A chosen mean nearest-neighbour distance for AlCu2Ag2 (R3m), reached by varying the strain along [0001] under uniaxial stress

The target for AlCu2Ag2 (R3m) is a mean nearest-neighbour distance of 2.6299 Å, within 0.0020 Å. The setting to find is the strain along [0001] under uniaxial stress, and PBEsol calculations in VASP are used for it. Only a fixed set of settings can be run here: 0, +1.2, +2.4 and +3.6 %.

At 0 %, the result is 2.5989 Å. The value so far is too low. Since stretching a crystal usually moves its atoms apart, the next setting to try is +2.4 %. It gives 2.6207 Å. A linear estimate from the last two points puts the target near +3.4 %. We run the closest available setting, +3.6 %, and get 2.6301 Å. Close enough to the target of 2.6299 Å. The search ends after three runs.